This search goes through 8 crystals of four elements one at a time, calculating the effective electron mass with PBEsol in FLEUR, until one reaches 0.117 mₑ within 0.020 mₑ. The crystal structures had been relaxed beforehand with PBE+D3(BJ).

Earlier calculations give the band gap of each candidate:

```
candidate  structure  band gap (eV)
WMoTe2Se2       P3m1          0.589
WMoSe2S2       P-6m2          0.579
GaInSeS          R3m          0.444
LuTlPI           R3m          1.531
BiAsTeSe2        R3m          0.379
InBiTeSe2        R3m          0.397
HfSnSe3S        P3m1          0.406
LiAuICl         Pmm2          1.185
```

The choice is guided by earlier results for crystals of four elements: in these, a larger band gap usually comes with a larger effective electron mass.

For InBiTeSe2, the first candidate, the effective electron mass is 0.182 mₑ. The value is too high, so the next candidate, BiAsTeSe2, has a smaller band gap (0.379 eV). It yields 0.112 mₑ. This is the crystal sought, so the search ends here.